Which of 16 crystals that contain zirconium has a formation energy of -0.70 eV/atom, to within 0.10 eV/atom? Calculations with LAK in VASP 6.6.1, one candidate at a time, answer this. The table below lists the mean nearest-neighbour distance for each candidate, taken from earlier calculations.

| candidate | mean nearest-neighbour distance (Å) |
|---|---|
| ZrO2 (fluorite) | 2.224 |
| ZrHfPb2O6 (I4mm) | 2.144 |
| ZrHfB2 (P4/mmm) | 2.450 |
| BaCaZr2O6 (P4/mmm) | 2.252 |
| Zr2Nb2CN3 (R-3m) | 2.260 |
| BaSrZrPbO6 (F-43m) | 2.280 |
| ZrNb3Si4 (Pm) | 2.541 |
| ZrMoN2 (P6_3/mmc) | 2.215 |
| ZrHfN2 (P4/mmm) | 2.292 |
| ZrHfO4 (R-3m) | 2.199 |
| CaZrO3 (cubic perovskite) | 2.241 |
| Zr3GeO8 (P-43m) | 1.981 |
| Zr2HfCN2 (P3m1) | 2.300 |
| ZrTiPb2O6 (P4mm) | 2.071 |
| BaSrZrTiO6 (F-43m) | 2.183 |
| ZrCd (P4/nmm) | 3.131 |

The choice is guided by earlier results for crystals that contain zirconium, in which candidates with a larger mean nearest-neighbour distance mostly have a higher formation energy.

Starting with ZrO2, the result is -3.76 eV/atom. The value falls short of the target, which points to a larger mean nearest-neighbour distance. The next candidate is ZrNb3Si4, with 2.541 Å, giving -0.64 eV/atom. That matches the target of -0.70 eV/atom, and the search stops after two runs.